This search covers 9 crystals that contain molybdenum. The goal is a formation energy of -0.564 eV/atom, within 0.090 eV/atom. Candidates are calculated one at a time with LDA in Quantum ESPRESSO. The mean atomic mass is already known for each candidate. The table lists it.

```json
[
  {"candidate": "Mn3PtIrMo3", "structure": "Pm", "mean atomic mass (u)": 105.0},
  {"candidate": "Li3AlMo2O6", "structure": "C2/m", "mean atomic mass (u)": 28.0},
  {"candidate": "WMoSi4", "structure": "C2/m", "mean atomic mass (u)": 65.4},
  {"candidate": "TaMo4", "structure": "Fmmm", "mean atomic mass (u)": 113.0},
  {"candidate": "W2MoSi6", "structure": "C222", "mean atomic mass (u)": 70.2},
  {"candidate": "Mo2As2O", "structure": "R-3m", "mean atomic mass (u)": 71.5},
  {"candidate": "Nb2W2Mo", "structure": "C2/m", "mean atomic mass (u)": 129.9},
  {"candidate": "TaAlWMo", "structure": "F-43m", "mean atomic mass (u)": 121.9},
  {"candidate": "Na2MoO4", "structure": "spinel", "mean atomic mass (u)": 29.4}
]
```

Earlier results for crystals that contain molybdenum show a trend. Those with a higher mean atomic mass mostly have a higher formation energy. We use this to choose the next candidate. First comes TaMo4. The calculated formation energy is -0.063 eV/atom. Too high. We move to a lower mean atomic mass and choose Mn3PtIrMo3 (105.0 u). The result is -0.091 eV/atom. This is too high. So we pick a crystal with a lower mean atomic mass: Mo2As2O, with 71.5 u. It gives -0.247 eV/atom. The result is above the target. The next candidate should have a lower mean atomic mass. We take WMoSi4, whose mean atomic mass is 65.4 u. It gives -0.513 eV/atom. This is the crystal we were looking for. The search stops here.